## Which biaxial strain in the (010) plane brings Al2Ga2InSb5 (Cm) to the wanted density?

The task is to find the biaxial strain in the (010) plane that brings the density of Al2Ga2InSb5 (Cm) to 4.753 g/cm³, within 0.008 g/cm³. Calculations with PBE in VASP 6.6.1 answer it. We restrict the search to 0, +0.8, +1.6 and +2.4 %, since the setup allows runs at these settings only.

The first run, at 0 %, gives 4.866 g/cm³.

The last run leaves the value too high. It is known that stretching a crystal usually lowers its density. Accordingly, the next run takes +0.8 %, giving 4.810 g/cm³.

A linear estimate from the last two runs puts the target near +1.61 %. We run the nearest available setting, +1.6 %, and get 4.754 g/cm³.

The result matches 4.753 g/cm³ within the tolerance, and the search stops after three runs.